Which of 9 crystals of space group P-4c2 has a volume per atom of 19.5 Å³, within 0.1 Å³? The volume per atom is calculated for one candidate at a time, with PBE in VASP 6.6.1. Each candidate comes with a known mean atomic mass:

\begin{tabular}{lr}
\hline
candidate & mean atomic mass (u) \\
\hline
NiRu3Ge6 & 79.8 \\
MnGa3Ru & 73.0 \\
CoRuSi3 & 48.9 \\
Co2NiSi2 & 46.5 \\
MnRu3Sn6 & 107.0 \\
CoRuP3 & 50.6 \\
Ga2Ni2Sn & 75.1 \\
Mn2Ga2Ge & 64.4 \\
CoRu3Si6 & 53.1 \\
\hline
\end{tabular}

Among crystals of space group P-4c2, a higher mean atomic mass mostly goes with a larger volume per atom. Earlier results show this. We use it to pick the next candidate. The first candidate is NiRu3Ge6. Its volume per atom comes out at 15.4 Å³. This falls short. A higher mean atomic mass should help, so MnRu3Sn6 is tried. Its mean atomic mass is 107.0 u, its result 19.5 Å³. That is close enough to 19.5 Å³. The search ends after two runs.